The question here is at which strain along [100] under uniaxial stress the band gap of WO3 (Cmcm) reaches 1.658 eV, within 0.006 eV. I answer it with calculations using r2SCAN in VASP 6.6.1. The setup allows runs at -3, -2, -1 and 0 %, with no settings in between or beyond these.

I start at 0 %, which gives 1.704 eV.

The value from the first run, taken at an end of the range, was too high. The settings left to try all lie on the same side of it. Of these, -2 % is next, with a result of 1.620 eV.

From the last two runs, a linear estimate gives -1.1 %. The closest setting available is -1 %, and it gives 1.660 eV.

The target of 1.658 eV is now met within the tolerance, so the search ends after three runs.